Which of 10 crystals of space group R3m has an elastic constant C11 of 78.4 GPa, within 6.0 GPa? Calculations with PBEsol+D3 in SIESTA answer this, one candidate at a time.

The table below gives the mean nearest-neighbour distance of every candidate, taken from earlier calculations.

```
candidate	mean nearest-neighbour distance (Å)
Al2SeS	2.39
ZnCdTe2	2.68
MgGaInSe4	2.53
MgCdTe2	2.78
AgBiPCl	2.71
CdZnS2	2.36
ZnSiN2	1.78
SiPbCS	2.04
Mg2Zn3O5	1.97
ZnCdSe2	2.49
```

Earlier results for crystals of space group R3m show that those with a larger mean nearest-neighbour distance mostly have a lower elastic constant C11. This guides the choice among the candidates. A first calculation, for CdZnS2, gives 110.5 GPa. To bring the result down, a crystal with a larger mean nearest-neighbour distance is chosen, namely ZnCdSe2 at 2.49 Å, and it yields 89.1 GPa. The last two results, read as a straight line, place the target at a mean nearest-neighbour distance of about 2.56 Å. This points to MgGaInSe4, the nearest of the remaining candidates at 2.53 Å, which gives 77.5 GPa. With this value inside the tolerance, the crystal in question has been found.